# Locating the biaxial strain in the (001) plane at which MnFe2 (Fmmm) attains a given mean nearest-neighbour distance

At what biaxial strain in the (001) plane does the mean nearest-neighbour distance of MnFe2 (Fmmm) reach 2.366 Å, within 0.006 Å? We answer this with PET-OMat-S calculations in UPET. Runs are limited to -4.5, -3, -1.5 and 0 %, and no intermediate settings are available.

A first calculation is made at 0 % and gives 2.438 Å.

So far the value is too high. It is known that stretching a crystal usually moves its atoms apart. The search therefore moves to −1.5 %, which gives 2.401 Å.

The last two results define a straight line that meets the target at about −2.9 %. At −3 %, the nearest setting available, the value is 2.365 Å.

The deviation from the target is now within the tolerance. In all, three runs were made.

For reference, every run discussed so far is summarised below, in the order in which it was made.

| strain (%) | mean nearest-neighbour distance (Å) |
|---|---|
| 0 | 2.438 |
| −1.5 | 2.401 |
| −3 | 2.365 |